Selecting one of the crystals that contain aluminium by its effective electron mass

We search 15 crystals that contain aluminium for an effective electron mass of 0.401 mₑ within 0.030 mₑ. The effective electron mass of each candidate is calculated separately with PBE in GPAW 26.7.0. Previous calculations give the band gap of all candidates. They are shown in the following table.

| candidate | band gap (eV) |
|---|---|
| Al2InP3 (P3m1) | 1.35 |
| LaLuAl2O6 (I-42m) | 3.87 |
| Mg6AlB3S12 (Pm) | 2.07 |
| Al2GaInSb4 (I-42m) | 0.43 |
| Al2GaAs3 (I-4m2) | 1.10 |
| LaAl2BiO6 (R3) | 3.23 |
| Cs2Al2SO3 (R-3m) | 3.48 |
| AlInAg2O4 (P-1) | 0.79 |
| Mg2TaAlO6 (P4/mmm) | 1.73 |
| ZnAl2Se4 (I-4) | 2.14 |
| AlGa5As4P2 (R3) | 0.68 |
| AlGa7As8 (Cm) | 0.31 |
| AlGaInAs3 (Imm2) | 0.30 |
| AlGaCdS4 (P2) | 2.39 |
| Al2Ga2InAs5 (Imm2) | 0.44 |

Earlier results are available for crystals that contain aluminium. They show that the effective electron mass mostly rises with the band gap, so a larger band gap points to a larger effective electron mass. This guides the selection.

Starting with AlGaCdS4, the result is 0.241 mₑ.

Since the value is too low, LaAl2BiO6 is taken next for its larger band gap of 3.23 eV. The result is 0.388 mₑ.

The result agrees with the target of 0.401 mₑ within the tolerance. This crystal is the one looked for.